Here the pressure is varied until the mean nearest-neighbour distance of SrSnO3 (cubic perovskite) comes to 2.1849 Å, allowing 0.0020 Å either way. Each run is an r2SCAN calculation in GPAW. The set of settings is fixed at 0, 2.5, 5 and 10 GPa, and runs outside that set are not possible.

Starting at 10 GPa, the calculation gives 2.1564 Å.

Here it helps to recall that pressure usually brings the atoms closer together. The value is currently too low, so the next run uses 5 GPa and gives 2.1746 Å.

A straight line through the last two runs reaches the target at about 2.2 GPa. The nearest available setting is 2.5 GPa, which gives 2.1846 Å.

That is within tolerance of the target, so the search stops here.